This page follows a search among 12 gallium vacancies for a defect formation energy of 1.3 eV, within 0.1 eV. Each candidate gets its own MACE-MPA-0+D3(BJ) calculation in MACE.

We start from the outward shift of the neighbours of each candidate, which earlier calculations provide. These values appear in the table below.

```
candidate  crystal structure                                                                  defect  mean outward shift of neighbours (Å)
Ga3AlAs4                P3m1                              Ga vacancy (site 2 of 3), cell of 31 atoms                                -0.280
Ga5As4P                  R3m                              Ga vacancy (site 4 of 5), cell of 29 atoms                                -0.292
AlGaSbAs                 R3m  Ga vacancy, +0.8% biaxial strain in the (0001) plane, cell of 27 atoms                                -0.322
Ga6PN5                    Cm                              Ga vacancy (site 2 of 6), cell of 23 atoms                                 0.216
Ga3InS4                 P3m1                              Ga vacancy (site 2 of 3), cell of 31 atoms                                 0.193
Ga4TeSeS2               P3m1                              Ga vacancy (site 2 of 4), cell of 31 atoms                                 0.101
GaSe                P6_3/mmc                                            Ga vacancy, cell of 31 atoms                                -0.616
AlGa5P6                 P3m1                              Ga vacancy (site 1 of 5), cell of 47 atoms                                -0.192
NbGaSe2S2                 Pm                                            Ga vacancy, cell of 23 atoms                                -0.216
AlGaInN3                P3m1                                            Ga vacancy, cell of 23 atoms                                 0.131
GaInS2                   R3m                                            Ga vacancy, cell of 27 atoms                                -0.554
Ga4InP5                 Imm2                              Ga vacancy (site 1 of 2), cell of 29 atoms                                -0.194
```

Earlier results for gallium vacancies show that those with a larger outward shift of the neighbours mostly have a higher defect formation energy. We use this to guide the choice. Our first calculation, for the Ga vacancy in Ga3InS4, yields 3.0 eV. The result is too high. Next comes the Ga vacancy in AlGaSbAs, whose outward shift of the neighbours is smaller at -0.322 Å, and it yields 1.9 eV. From the last two points, a straight line gave about -0.603 Å for the outward shift of the neighbours at the target. The Ga vacancy in GaSe, with -0.616 Å, was nearest among those left and gave 1.3 eV. That makes this crystal the one we want, and we stop here.